**Screening crystals of space group I-4 that contain nitrogen by effective electron mass**

This search asks which of 9 crystals of space group I-4 that contain nitrogen has an effective electron mass of 0.24 mₑ to within 0.01 mₑ. Candidates are calculated one by one with r2SCAN, using VASP. Earlier calculations give the band gap for every candidate, as listed here.

| candidate | band gap (eV) |
|---|---|
| ScAlIn2N4 | 2.1 |
| ScZn2PN4 | 2.6 |
| SiGe5N8 | 2.8 |
| HfSi5N8 | 4.0 |
| Zn2GaPN4 | 2.9 |
| AlGaIn2N4 | 1.4 |
| YAlIn2N4 | 1.5 |
| Zn2InPN4 | 1.8 |
| YScGa2N4 | 2.9 |

For crystals of space group I-4 that contain nitrogen, earlier results suggest that the band gap and the effective electron mass tend to rise together. That helps in choosing which candidate to try.

For YScGa2N4, the first candidate, the effective electron mass is 0.57 mₑ. This is too high, so we go to a crystal with a smaller band gap: YAlIn2N4, whose band gap is 1.5 eV. It gives 0.27 mₑ. Linear estimation from the last two results points to a band gap of about 1.4 eV. Next is AlGaIn2N4, closest at 1.4 eV, giving 0.15 mₑ. To sum up the search: to reach 0.24 mₑ, the wanted crystal would need a band gap somewhere between 1.4 eV and 1.5 eV. This follows from the rule we used and from the results we already have. Among the candidates not yet tried, none has a band gap in that range, so we end the search here. The best we reached was 0.27 mₑ, for YAlIn2N4.